Which of 11 crystals of space group Cm that contain nitrogen has a band gap of 2.92 eV, within 0.10 eV? This is answered by calculating the band gap of one candidate at a time, with PBEsol in ABINIT. Each candidate's mean atomic mass was available from the start and is listed below.

| candidate | mean atomic mass (u) |
|---|---|
| Al3Ga2InN6 | 35 |
| AlBN2 | 16 |
| Ga5InN6 | 46 |
| AlIn5N6 | 57 |
| TaMoCN | 76 |
| YGaN2 | 47 |
| TaWCN | 98 |
| In7As2P3N2 | 77 |
| Sc2AlGaN4 | 30 |
| GaInN2 | 53 |
| ZrHfTi2N4 | 53 |

Among crystals of space group Cm that contain nitrogen, earlier results suggest that the band gap mostly falls as the mean atomic mass rises. The search uses this to choose the next candidate.

First, Al3Ga2InN6 is calculated. Its band gap is 2.42 eV.

The last result is too low, so a crystal with a lower mean atomic mass is next: Sc2AlGaN4, whose mean atomic mass is 30 u. It gives 0.94 eV.

Contrary to the rule of thumb, Sc2AlGaN4 moved the result away from the target. The mean atomic mass alone does not decide the outcome, and the search goes on. To bring the result up, the search picks a crystal with a lower mean atomic mass: AlBN2 (16 u). It gives 2.88 eV.

It matches the target of 2.92 eV, so the search ends here.